At which share of Sb replaced by As does the lattice parameter c of GaAlSb2 (P-4m2) reach 5.86 Å, give or take 0.02 Å? Calculations with PBE in VASP 6.6.1 can answer that. Runs are possible at 0, 25, 50, 75 and 100 %, and at no other settings.

To begin with, a run at 50 % gives 5.96 Å. The value is above the target, and it is not yet clear which way the setting should change. At 75 % the result is 5.85 Å. This is close enough to the target of 5.86 Å, and the search stops.